We look for a crystal among 11 crystals of space group R3m with a volume per atom of 12.9 Å³. A deviation of up to 1.0 Å³ is accepted. Each candidate is calculated separately with VASP 6.6.1 at the PBE level. The mean atomic mass is already known for every candidate. It is listed below.

```json
[
  {"candidate": "Si5C3", "mean atomic mass (u)": 22},
  {"candidate": "GaS2", "mean atomic mass (u)": 45},
  {"candidate": "Al3N", "mean atomic mass (u)": 24},
  {"candidate": "La2BeSe4", "mean atomic mass (u)": 86},
  {"candidate": "BeTe4", "mean atomic mass (u)": 104},
  {"candidate": "CdS", "mean atomic mass (u)": 72},
  {"candidate": "MoF2", "mean atomic mass (u)": 45},
  {"candidate": "MnS", "mean atomic mass (u)": 43},
  {"candidate": "ZrHfS3", "mean atomic mass (u)": 73},
  {"candidate": "LaTe4", "mean atomic mass (u)": 130},
  {"candidate": "WF", "mean atomic mass (u)": 101}
]
```

In earlier results for crystals of space group R3m, candidates whose mean atomic mass is higher mostly have a volume per atom that is larger. We rely on this when choosing. Candidate 1 is CdS. It gives 26.1 Å³. The result is above the target. The next candidate should have a lower mean atomic mass. We take Si5C3, whose mean atomic mass is 22 u, and get 13.0 Å³. This crystal meets the target of 12.9 Å³ within the tolerance. We stop here, after two runs.